There are 13 films with (010) faces to choose from. The target is a band gap of 1.94 eV, with a tolerance of 0.10 eV. The candidates are calculated one after another with r2SCAN+rVV10 in the unnamed plane-wave code. We begin with known values. The following table gives the mean nearest-neighbour distance of each candidate from earlier calculations.

```json
[
  {"candidate": "Mg2ZnO3(010)", "crystal structure": "Immm", "film": "4.3 Å", "mean nearest-neighbour distance (Å)": 2.10},
  {"candidate": "InAgS2(010)", "crystal structure": "Pna2_1", "film": "8.2 Å", "mean nearest-neighbour distance (Å)": 2.44},
  {"candidate": "LiInSe2(010)", "crystal structure": "Pna2_1", "film": "8.6 Å", "mean nearest-neighbour distance (Å)": 2.52},
  {"candidate": "KCSN(010)", "crystal structure": "Pbcm", "film": "6.6 Å", "mean nearest-neighbour distance (Å)": 1.68},
  {"candidate": "TiSi(010)", "crystal structure": "Cmmm", "film": "8.4 Å", "mean nearest-neighbour distance (Å)": 2.63},
  {"candidate": "Ni2SiGe(010)", "crystal structure": "Pmc2_1", "film": "11.2 Å", "mean nearest-neighbour distance (Å)": 2.27},
  {"candidate": "AlGa3PN3(010)", "crystal structure": "Cm", "film": "5.0 Å", "mean nearest-neighbour distance (Å)": 1.92},
  {"candidate": "ZrTi3O8(010)", "crystal structure": "Cmmm", "film": "10.0 Å", "mean nearest-neighbour distance (Å)": 1.91},
  {"candidate": "Cu4Pd(010)", "crystal structure": "I4/m", "film": "5.5 Å", "mean nearest-neighbour distance (Å)": 2.50},
  {"candidate": "HfSnO4(010)", "crystal structure": "Cmmm", "film": "13.8 Å", "mean nearest-neighbour distance (Å)": 2.01},
  {"candidate": "Na2GaCoO4(010)", "crystal structure": "C2/m", "film": "5.9 Å", "mean nearest-neighbour distance (Å)": 1.97},
  {"candidate": "TaVO5(010)", "crystal structure": "P2_1/m", "film": "5.6 Å", "mean nearest-neighbour distance (Å)": 1.76},
  {"candidate": "NiPdSiGe(010)", "crystal structure": "P2_1/m", "film": "6.9 Å", "mean nearest-neighbour distance (Å)": 2.29}
]
```

The choice of candidate follows earlier results. For films with (010) faces, the band gap mostly falls as the mean nearest-neighbour distance rises. The search begins with Na2GaCoO4(010). Its band gap is 0.82 eV. The result falls short of the target. The next crystal needs a smaller mean nearest-neighbour distance. KCSN(010) fits this with 1.68 Å. Its result is 4.80 eV. Following a linear estimate, the target should lie at a mean nearest-neighbour distance of about 1.89 Å. No remaining crystal is closer to this than ZrTi3O8(010), at 1.91 Å. Its result is 1.89 eV. This crystal meets the target. No further candidates need to be checked.